## Which biaxial strain in the (10-10) plane gives Mg2Zn2SeS3 (P3m1) the wanted mean nearest-neighbour distance

For Mg2Zn2SeS3 (P3m1), we vary the biaxial strain in the (10-10) plane and calculate the mean nearest-neighbour distance with PBEsol in VASP 6.6.1 until it meets 2.385 Å, within 0.001 Å. The available runs cover 0, +0.8, +1.6 and +2.4 % and no other settings.

The first run, at 0 %, gives 2.378 Å. Because stretching a crystal usually moves its atoms apart, a result that is too low points to +1.6 % as the next setting. That run gives 2.392 Å. A straight line through the two latest results meets the target near +0.80 %, so the next run uses +0.8 % and returns 2.385 Å. This lies within the tolerance of the target, so the search ends here.

The following table collects every run from this report in the order of execution.

```json
[
  {"strain (%)": 0, "mean nearest-neighbour distance (Å)": 2.378},
  {"strain (%)": 1.6, "mean nearest-neighbour distance (Å)": 2.392},
  {"strain (%)": 0.8, "mean nearest-neighbour distance (Å)": 2.385}
]
```